This record addresses the following question: at which strain along [010] under uniaxial stress does the transverse strain of ZrSnSe2S2 (C2) reach −0.828 %, within 0.200 %? The answer is determined by calculations with PET-OMat-S in UPET. The search is restricted to the computed settings, namely -3, -1.5, +1.5 and +3 %.

A first calculation at −1.5 % gives 0.850 %. As a crystal that is stretched in one direction usually shrinks across it, and the value obtained so far was too high, the search continued with +3 %. The result was −1.831 %. On a straight line through the last two results, the target lies at approximately +1.3 %. At +1.5 %, the closest available setting, the value is −0.913 %. With this result the target of −0.828 % is met within the tolerance, and the search ends.